### Matching a wanted electron affinity within sheets that contain scandium

The goal is an electron affinity of 4.301 eV, within 0.040 eV, found among 9 sheets that contain scandium. The electron affinity of each candidate is calculated in turn with PBEsol in Quantum ESPRESSO 7.5. We have the band gap for all candidates from earlier calculations. They are listed here.

\begin{tabular}{lr}
\hline
candidate & band gap (eV) \\
\hline
NaScI4 & 1.53 \\
Sc2CdSe4 & 1.26 \\
ScInSb4Se8Br2 & 1.19 \\
MgSc2Se4 & 1.45 \\
ScSb2Se4Br & 0.93 \\
Sc2Ge2S5 & 0.85 \\
Sc2Pb2S5 & 0.49 \\
Sc2ZnSe4 & 0.99 \\
Sc2Te2Se & 0.53 \\
\hline
\end{tabular}

Among sheets that contain scandium, a larger band gap has mostly gone with a smaller electron affinity in earlier results. That guides the choice here.

We start with Sc2CdSe4 and get 4.173 eV.

That is too low, so next is a crystal with a smaller band gap. This is ScInSb4Se8Br2, at 1.19 eV, and it gives 4.281 eV.

This is the one. No further candidates are needed.